We now ask which of 12 crystals of space group P-6m2 has a volume per atom of 12.5 Å³, within 0.4 Å³. The volume per atom is calculated with PET-OMat-S+D3(BJ) in UPET 0.3.1, one candidate at a time.

The following table shows the mean atomic mass for all candidates, taken as known.

<table>
<tr><th>candidate</th><th>mean atomic mass (u)</th></tr>
<tr><td>WMoTe2Se2</td><td>115.5</td></tr>
<tr><td>W2Te3Se</td><td>138.2</td></tr>
<tr><td>La2ZnP2Te</td><td>88.8</td></tr>
<tr><td>In2SeS</td><td>85.2</td></tr>
<tr><td>Mo2Se3S</td><td>76.8</td></tr>
<tr><td>WSeS</td><td>98.3</td></tr>
<tr><td>GaTe</td><td>98.7</td></tr>
<tr><td>Mg3Se2S</td><td>43.8</td></tr>
<tr><td>AlGaIn2S6</td><td>51.9</td></tr>
<tr><td>LaScO3</td><td>46.4</td></tr>
<tr><td>GeC3</td><td>27.2</td></tr>
<tr><td>AlSe</td><td>53.0</td></tr>
</table>

The choice is guided by what earlier results show for crystals of space group P-6m2. Within this group, a higher mean atomic mass mostly comes with a larger volume per atom.

Our starting candidate is W2Te3Se. Its volume per atom turns out to be 23.2 Å³. The result is above the target. We therefore choose a candidate with a lower mean atomic mass, namely Mo2Se3S at 76.8 u, and obtain 19.2 Å³. We are above the target, and a crystal with a lower mean atomic mass comes next: Mg3Se2S, at 43.8 u. Its result is 19.3 Å³. The result for Mg3Se2S moved away from the target, against the rule of thumb, so the mean atomic mass is not all that counts. We continue the search. Since the value is too high, the next candidate should have a lower mean atomic mass. We take GeC3, with 27.2 u, which gives 12.7 Å³. The result lies within the tolerance, which makes this the crystal sought. No further candidates need to be checked.